**A target defect formation energy among point defects in crystals that contain oxygen**

The task is to identify which of 13 point defects in crystals that contain oxygen reaches a defect formation energy of 3.79 eV within 0.40 eV. Calculations with PBE in VASP treat one candidate at a time. The following table reports the outward shift of the neighbours of each candidate from earlier calculations.

```
candidate	crystal structure	defect	mean outward shift of neighbours (Å)
HfSnO4	Cmmm	O vacancy (next to 1 Hf and 2 Sn), +1.6% biaxial strain in the (100) plane, cell of 23 atoms	-0.012
LaScAl2O6	Imm2	La vacancy, cell of 39 atoms	0.051
LiCuO	C2/m	O vacancy (next to 3 Cu and 1 Li), cell of 23 atoms	-0.191
Ba2ScTaO6	Amm2	O vacancy (next to 1 Ta), cell of 29 atoms	0.067
Mg3Zn4CdO8	Pm	Mg vacancy (site 2 of 3), cell of 31 atoms	0.323
Al3InO6	R3	Al vacancy (site 1 of 3), cell of 39 atoms	0.194
NbO2	–	O vacancy, sheet, cell of 35 atoms	-0.134
TeO2	P4_32_12	O vacancy, cell of 23 atoms	-0.219
TiMnO3	R3c	Mn-on-Ti antisite, cell of 40 atoms	-0.037
La2TiZnO6	R-3	La vacancy, cell of 29 atoms	0.257
BaTiO3	R3m	Ti vacancy, +1.2% biaxial strain in the (0001) plane, cell of 34 atoms	0.346
MgFeO2	R-3m	Fe-on-Mg antisite, cell of 28 atoms	0.060
ZrHf3O8	P1	O vacancy (site 1 of 8), cell of 23 atoms	-0.005
```

The choice of candidates is guided by earlier results for point defects in crystals that contain oxygen, in which a larger outward shift of the neighbours mostly coincides with a higher defect formation energy.

For the O vacancy in HfSnO4, the first candidate, the calculation gives 4.22 eV.

This result is too high, so the next candidate has a smaller outward shift of the neighbours: the Mn-on-Ti antisite in TiMnO3, with −0.037 Å. It gives 4.18 eV.

The crystal therefore meets the requirement, and no further candidate is examined.